The goal is a lattice parameter c of 8.885 Å for AlB7N8 (Cm), within 0.008 Å. We vary the pressure and calculate each setting with PBE+D3(BJ) in VASP 6.6.1. We can run the calculations only at 0, 1, 2 and 4 GPa.

Starting at 0 GPa, we obtain 8.846 Å. Our first run sits at an extreme setting, and its value comes out too low. Only settings on one side remain, so we try 1 GPa next, which gives 8.869 Å.

From the last two runs, a linear estimate gives about 1.7 GPa. The nearest setting we can use is 2 GPa, and it gives 8.908 Å. No setting reaches 8.885 Å within the tolerance. The target lies between the results for 1 GPa and 2 GPa, but neither comes close enough. The closest is 1 GPa, with 8.869 Å. A straight line between the two results reaches 8.885 Å at about 1.4 GPa.